The aim is to find which of 13 crystals of three elements has an effective electron mass of 0.995 mₑ, within 0.030 mₑ. The effective electron mass is calculated for one candidate at a time with SG4 in VASP. The following table gives the band gap of every candidate. These values come from earlier calculations.

```
candidate,band gap (eV)
Al6As5N (P31m),0.656
Al3InO4 (Amm2),2.111
ScCuSe2 (I-42d),1.052
Al2AsN (Cm),1.242
MgGeN2 (I-42d),2.581
Mg2GeO4 (I-42d),3.301
MgBeC (half-Heusler),0.750
Ba2Cu2O3 (C2/m),1.750
MgGeSb2 (I-42d),0.331
AlAgTe2 (P-4m2),0.610
Al2SbAs (R3m),0.392
MgBe7C4 (P-43m),0.772
Al6AsN5 (P31m),2.692
```

The choice was guided by earlier results for crystals of three elements, in which a larger band gap mostly comes with a larger effective electron mass.

1. The search begins with Ba2Cu2O3, which gives 0.848 mₑ.
2. Because the result is too low, Al3InO4 is calculated next, as its band gap of 2.111 eV is larger. It gives 0.966 mₑ.

The result matches the target of 0.995 mₑ, so this is the crystal sought. The search took two runs.